Which of 11 crystals that contain oxygen has a volume per atom of 14.6 Å³, within 0.5 Å³? The volume per atom is calculated with PBE in VASP, one candidate at a time. The mean atomic mass, already known, is listed for each candidate:

\begin{tabular}{lrr}
\hline
candidate & structure & mean atomic mass (u) \\
\hline
LaO6 & Pm-3m & 34 \\
MgZn5O6 & Cmmm & 37 \\
Be3GeO & Pm-3m & 23 \\
KHfO2 & P-6m2 & 62 \\
Mg3Zn2O5 & P1 & 28 \\
HfSiO4 & P-4m2 & 45 \\
La4HfO & P4/mmm & 125 \\
La2TaO2 & P-3m1 & 98 \\
Ba2MgWO6 & Fm-3m & 58 \\
KNbO3 & P4mm & 36 \\
Cu5SnO2 & P4/mmm & 59 \\
\hline
\end{tabular}

In earlier results for crystals that contain oxygen, the volume per atom is mostly larger where the mean atomic mass is higher. This was taken as a guide for the search among crystals that contain oxygen. Starting with MgZn5O6, a volume per atom of 10.1 Å³ is obtained. Since the result is too low, Cu5SnO2 follows, its mean atomic mass being higher at 59 u. It gives 14.9 Å³. This crystal is the one sought, and the search ends here.